Calculations with PBEsol in VASP are used to find, among 11 point defects in crystals that contain oxygen, one whose change in volume per atom is -5.3 % within 0.2 %. Candidates are taken one at a time. For each candidate, the distance to the site's neighbours is already known from previous calculations and is tabulated below.

```json
[
  {"candidate": "TaNbO5", "crystal structure": "Pmc2_1", "defect": "F-doped, cell of 28 atoms", "mean distance to neighbours (Å)": 2.229},
  {"candidate": "BaZrO3", "crystal structure": "P6_3/mmc", "defect": "Cl-doped, cell of 30 atoms", "mean distance to neighbours (Å)": 2.827},
  {"candidate": "VPbO3", "crystal structure": "P4mm", "defect": "H-doped, cell of 30 atoms", "mean distance to neighbours (Å)": 1.792},
  {"candidate": "TiVO4", "crystal structure": "Cmmm", "defect": "25% Cl", "mean distance to neighbours (Å)": 2.441},
  {"candidate": "Ba3HfTi2O9", "crystal structure": "Amm2", "defect": "11.1% N", "mean distance to neighbours (Å)": 2.010},
  {"candidate": "Sr2NiMoO6", "crystal structure": "I4/m", "defect": "16.7% N", "mean distance to neighbours (Å)": 1.825},
  {"candidate": "KLaO2", "crystal structure": "R-3m", "defect": "Ba-doped, cell of 28 atoms", "mean distance to neighbours (Å)": 2.628},
  {"candidate": "Ba2ZrHfO6", "crystal structure": "P4/mmm", "defect": "V-doped, cell of 40 atoms", "mean distance to neighbours (Å)": 1.984},
  {"candidate": "SiGeO4", "crystal structure": "P-42_1m", "defect": "6.25% N", "mean distance to neighbours (Å)": 1.866},
  {"candidate": "NiO", "crystal structure": "R-3m", "defect": "Au-doped, cell of 28 atoms", "mean distance to neighbours (Å)": 2.343},
  {"candidate": "Re3MoO12", "crystal structure": "Pmmm", "defect": "V-doped, cell of 32 atoms", "mean distance to neighbours (Å)": 1.868}
]
```

Previous work on point defects in crystals that contain oxygen shows that a larger distance to the site's neighbours usually goes with a larger change in volume per atom. Within point defects in crystals that contain oxygen, this serves as a guide when choosing which candidate to calculate. First, Sr2NiMoO6 with 16.7% N is calculated, giving a change in volume per atom of -2.5 %. Since the result exceeds the target, H-doped VPbO3 is chosen next for its smaller distance to the site's neighbours of 1.792 Å. Its value is -5.2 %. The search therefore ends here, after two runs, with this crystal as the answer.